The band gap of CdAs2O6 (P-31m) as a function of biaxial strain in the (0001) plane, with a search for a target value

The question is which biaxial strain in the (0001) plane brings the band gap of CdAs2O6 (P-31m) to 4.078 eV within 0.030 eV. I calculate this with HSE06@PBE in GPAW. The crystal structures had been relaxed with PBEsol before these calculations. The available settings are -1.5, -0.75, 0, +0.75 and +1.5 %, and I have no runs between them.

I start at 0 %, which gives 3.954 eV. The value is too low. With only one run the direction is unknown, so I try -0.75 % next, which gives 4.080 eV. This is within the tolerance, so I stopped after two runs. By interpolation between the runs, the value would be exactly 4.078 eV at about -0.738 %.